# Screening crystals of space group Imm2 by maximum zone-centre phonon frequency without LO shift

The task is to find, among 8 crystals of space group Imm2, a crystal whose maximum zone-centre phonon frequency without LO shift is 495 cm⁻¹ to within 7 cm⁻¹. I run PET-OMat-S calculations in UPET for one candidate after another.

From earlier calculations I already know the bulk modulus of each candidate:

| candidate | bulk modulus (GPa) |
|---|---|
| TaNbAsP | 181 |
| TiTa2MoO8 | 197 |
| MgCd2Se2S | 47 |
| Li2GeTe3 | 22 |
| CoPtRuSi6 | 149 |
| AlGa2P2N | 97 |
| TaNbSb2 | 131 |
| AlGa2Sb2As | 50 |

I choose the next candidate using a trend from earlier results: in crystals of space group Imm2, a higher bulk modulus mostly comes with a higher maximum zone-centre phonon frequency without LO shift.

I begin the search with TiTa2MoO8 and obtain a maximum zone-centre phonon frequency without LO shift of 757 cm⁻¹. Too high, so the next candidate should have a lower bulk modulus. I pick AlGa2P2N, with 97 GPa, which gives 494 cm⁻¹. With this crystal I have found the one with 495 cm⁻¹, after two runs in all.